The question is at which strain along [001] under uniaxial stress the band gap of TeO2 (P4_12_12) reaches 4.695 eV, within 0.005 eV. We answer it with DD-r2SCANH calculations in VASP 6.6.1. Structure relaxation was done first, with HSE06, and the values here build on those structures. The available runs are at -2, -1, 0, +1 and +2 % only.

We start at 0 % and get 4.711 eV.

This is above the target, and one run is not enough to know which way to move. At +2 % the result is 4.755 eV.

Fit a straight line to the last two results and the target lands at roughly -0.7 %. At -1 %, the nearest setting, we get 4.685 eV.

So the search ends without a match. -1 % and 0 % are adjacent settings that bracket 4.695 eV, but neither is close enough. Of the two, -1 % is closer, giving 4.685 eV. A linear estimate puts the crossing at about -0.6 %.